The following question is considered: at which thickness of a film with (001) faces is a band gap of 0.549 eV obtained for SnO2 (Pbcn), within 0.003 eV? It is answered by calculations with PBE in CP2K. Relaxation of the crystal structures had been carried out with r2SCAN before the present calculations were made. The settings open to calculation are restricted to 5.3, 7.9, 10.5 and 13.1 Å.

At 7.9 Å, the first run yields 0.602 eV. The value obtained is too high. To establish which way to go, a further run is carried out at 5.3 Å, which yields 0.899 eV.

The change was in the wrong sense, and the setting is therefore moved to the other side, to 10.5 Å, where 0.548 eV is obtained. With this result the target of 0.549 eV is reached within the tolerance, and the search is ended.